What pressure puts the minimum direct gap of ScAlN2 (P3m1) at 3.21 eV? Within 0.01 eV is good enough. We try settings one by one with PBE in VASP. We can't pick any setting we like. We can run at 0, 3, 6 and 9 GPa, and only there.

Let's begin at 0 GPa. We get 3.17 eV. Too low at the extreme setting. So we can drop that end and look only the other way. 6 GPa is next. The result is 3.25 eV.

The straight line through the last two results reaches the target near 3.0 GPa. So next is 3 GPa, the closest we have. That gives 3.21 eV. Close enough to 3.21 eV. We can stop.